Here the target is a mean nearest-neighbour distance of 2.461 Å for Al2In2SbP3 (Amm2), within 0.004 Å, and the quantity we vary is the share of P replaced by As. Calculations are done with PET-OMAD-S in UPET. Keep in mind that calculations are available only at 0, 33.3, 66.7 and 100 %, so the answer has to be one of these settings.

The first run, at 100 %, gives 2.543 Å. Result of the first run, at an extreme setting: too high. Settings on one side are therefore excluded, and 66.7 % is run next. It gives 2.503 Å.

Fitting a straight line to the last two results suggests 32 %. Rounding to the nearest available setting, we run 33.3 % and get 2.477 Å. A straight line through the last two runs reaches the target at about 13 %. The nearest available setting is 0 %, which gives 2.462 Å. The target is met within the tolerance, and the search is complete.

Below, the runs described above are listed in the order in which they were carried out.

```
share replaced (%)	mean nearest-neighbour distance (Å)
100	2.543
66.7	2.503
33.3	2.477
0	2.462
```